**Adjusting the pressure until SiGe15 (Pm) has the wanted lattice parameter c**

The question is at which pressure the lattice parameter c of SiGe15 (Pm) reaches 12.87 Å, within 0.01 Å. I answer it with Tersoff calculations in LAMMPS. The available runs cover 0, 1, 2 and 3 GPa, with nothing in between.

Starting at 0 GPa, I get a value of 13.03 Å. So far the value comes out too high. I choose 1 GPa next because pressure usually shortens the lattice parameters, and it gives 12.97 Å.

A straight line through the last two results points to about 2.7 GPa. I run 3 GPa, the closest setting available, and it gives 12.87 Å. This lies within the tolerance, so I stop the search.